Which of 12 crystals of two elements has a maximum zone-centre phonon frequency without LO shift of 578 cm⁻¹, within 30 cm⁻¹? We calculate the maximum zone-centre phonon frequency without LO shift with PET-MAD-S 1.6 in UPET 0.3.1, one candidate at a time. From earlier calculations, we already know the mean nearest-neighbour distance of each candidate. The table below lists these values.

| candidate | structure | mean nearest-neighbour distance (Å) |
|---|---|---|
| Ag2Pb | antifluorite | 2.8957 |
| InP | rock salt | 2.7459 |
| VN | wurtzite | 1.8791 |
| NbW6 | Fmmm | 2.7416 |
| SnO2 | rutile | 2.0591 |
| PdPt4 | C2/m | 2.7577 |
| Ga4Br7 | R-3m | 2.5683 |
| ZnO2 | Pa-3 | 1.6897 |
| HfBe2 | P6/mmm | 2.3547 |
| ZnSn | I-4m2 | 2.7664 |
| NiSb | NiAs type | 2.5770 |
| CdPb | WC type | 3.3285 |

Earlier results for crystals of two elements show that those with a larger mean nearest-neighbour distance mostly have a lower maximum zone-centre phonon frequency without LO shift. We use this to guide the choice among the candidates.

The search opens with NiSb, whose calculated maximum zone-centre phonon frequency without LO shift is 257 cm⁻¹. Too low. The next candidate should have a smaller mean nearest-neighbour distance, so we pick SnO2, with 2.0591 Å, and get 760 cm⁻¹. From a straight line through the previous two results, the target should sit at a mean nearest-neighbour distance near 2.2465 Å. The best match left is HfBe2, whose mean nearest-neighbour distance is 2.3547 Å, and it gives 583 cm⁻¹. This is the crystal that meets the target, found after three runs.